So here's the problem: for TaNbN2 (Pmmn), what pressure gives a lattice parameter c of 6.359 Å, to within 0.003 Å? We'll work it out with PBE calculations in VASP. The set of possible runs is limited to 0, 2.5, 5 and 10 GPa.

At 10 GPa, the first calculation comes out at 6.325 Å. The current value is too low. It is known that pressure usually shortens the lattice parameters. Following that, the next setting is 2.5 GPa, with a result of 6.376 Å. A linear estimate from the last two points puts the target near 5.0 GPa. So we go to 5 GPa, the closest available setting, and get 6.359 Å. This result is within the tolerance, which ends the search.